Finding the biaxial strain in the (010) plane that gives Na2CdSnSe4 (C2/m) a chosen density

For Na2CdSnSe4 (C2/m), the task is to locate the biaxial strain in the (010) plane that gives a density of 5.244 g/cm³, with a tolerance of 0.008 g/cm³. The runs are done with PBEsol in GPAW. We cannot choose the setting freely, because runs are possible only at -2.25, -1.5, -0.75 and 0 %.

At 0 %, the starting point, the result is 5.186 g/cm³. As stretching a crystal usually lowers its density, and the present value is too low, the search moves towards -0.75 %. With this setting we obtain 5.241 g/cm³. Since this lies within the tolerance, no further runs are needed. In total the search took two runs.